The question here is at which biaxial strain in the (001) plane the in-plane stress of SnSiO4 (Cmmm) reaches 3.12 GPa, within 0.80 GPa, and calculations with PBEsol in CP2K are used to answer it. Runs are possible at no settings other than -2, -1, +1 and +2 %, so the question can be answered only to within the spacing of this set.

Starting at -2 %, one obtains -8.34 GPa. It is known that more stretching needs more tensile stress. With the current value too low, this fixes the side on which the search must continue, and the run with +1 % returned 3.65 GPa. That is close enough to 3.12 GPa, so no further run is needed.